### Selecting from crystals that contain nitrogen by band gap

Among 14 crystals that contain nitrogen, a crystal with a band gap of 0.70 eV, within 0.10 eV, is sought. Candidates are calculated one after another with r2SCAN, using VASP. The crystal structures had been relaxed with PBEsol beforehand.

The mean atomic mass is already known for each candidate and is listed in the following table.

```
candidate    structure  mean atomic mass (u)
Y4Sc3GaN8         P2/m                    42
Al2B2PN3          Amm2                    19
SrCa3Zn2N4        Amm2                    39
SiGeSnN4            Pm                    39
Nb2CrCN2          Imm2                    46
Zr2NO             R-3m                    53
HfVCN              R3m                    64
TaCrN2             P-6                    65
Nb2CN             R-3m                    53
YAl2InN4            Cm                    39
ZrTiN2            C2/m                    42
Y3ScSi6N8O6         Cm                    29
Ga3AlN4            R3m                    37
InB2N3            P3m1                    30
```

Earlier results for crystals that contain nitrogen show that those with a higher mean atomic mass mostly have a smaller band gap. This guides the choice of candidates.

For HfVCN, the first candidate, the result is 0.00 eV.

The result lies below the target. Moving to a lower mean atomic mass, the next candidate is Zr2NO (53 u), which gives 0.00 eV.

This is below the target, so a crystal with a lower mean atomic mass is taken next. The choice is Nb2CrCN2, whose mean atomic mass is 46 u, and it gives 0.00 eV.

As the value is too low, a candidate with a lower mean atomic mass is selected, namely Ga3AlN4, with 37 u. Its result is 2.61 eV.

To bring the result down, a candidate with a higher mean atomic mass is needed. The next calculation is for Y4Sc3GaN8, with a mean atomic mass of 42 u, and gives 0.65 eV.

The result matches the target of 0.70 eV within the tolerance, so this crystal is the one sought, found after five runs.